The question is which biaxial strain in the (0001) plane brings the volume per atom of NbW2MoS8 (P3m1) to 17.60 Å³, within 0.04 Å³. Calculations with GFN1-xTB in tblite 0.8.0 answer it. The available settings are -1, 0, +1 and +2 %. No others can be run.

The first run, at 0 %, gives 17.00 Å³.

The value so far is too low. It is known that stretching a crystal usually gives it more volume. This points to +2 %. The run there gave 17.57 Å³. The result lies within the tolerance. No further runs are needed.